The task is to find a biaxial strain in the (100) plane for ScTaO4 (P2/c). At that biaxial strain in the (100) plane, the minimum direct gap should be 3.98 eV, within 0.01 eV. Calculations with vdW-DF-C09 in SIESTA answer this. These calculations used fixed structures. They had been relaxed earlier with PBEsol. The settings at which a calculation may be performed are restricted to -0.8, 0, +0.8 and +1.6 %.

Start at 0 %. The result is 4.07 eV.

The value is too high. With one run, the direction is open. A second run at +1.6 % yields 3.98 eV.

This is within the tolerance. The search ends here.